The task: find one of 11 crystals that contain oxygen whose band gap is 4.908 eV, within 0.200 eV. We calculate candidates one by one with HSE06+D3(BJ) in the unnamed code. The geometries are those relaxed with LDA, not with the method used for the values. We already know the mean atomic mass for each candidate:

| candidate | mean atomic mass (u) |
|---|---|
| ScAgO2 (P3m1) | 46.21 |
| Sr2ZrTiO6 (I4/m) | 41.03 |
| InAgO2 (P3m1) | 63.67 |
| LaNbSiGeO8 (I-4m2) | 38.38 |
| ZnAl2O4 (spinel) | 26.19 |
| MgZnAl4O8 (F-43m) | 23.26 |
| ScNbSiGeO8 (I-4m2) | 30.55 |
| Sc2ZnSiO6 (I4/m) | 27.94 |
| ZrHfO4 (P-4m2) | 55.62 |
| NbAlSiGeO8 (I-4m2) | 29.05 |
| YNbSiGeO8 (I-4m2) | 34.21 |

Earlier data on crystals that contain oxygen show a trend. Those with a higher mean atomic mass mostly have a smaller band gap. We let this trend guide the search.

Sr2ZrTiO6 goes first. It gives 4.387 eV. The value falls short. We choose LaNbSiGeO8, whose mean atomic mass of 38.38 u is lower. The calculation yields 4.094 eV. The result for LaNbSiGeO8 moves away from the target. This goes against the rule of thumb. So the mean atomic mass is not all that counts. The search goes on. We need a higher value, so we move to a lower mean atomic mass. YNbSiGeO8 has 34.21 u and gives 4.638 eV. A straight line through the two latest results points to a mean atomic mass near 32.14 u. The remaining candidate closest to this is ScNbSiGeO8 (30.55 u). The calculation yields 4.869 eV. This is the crystal we are looking for, so the search ends.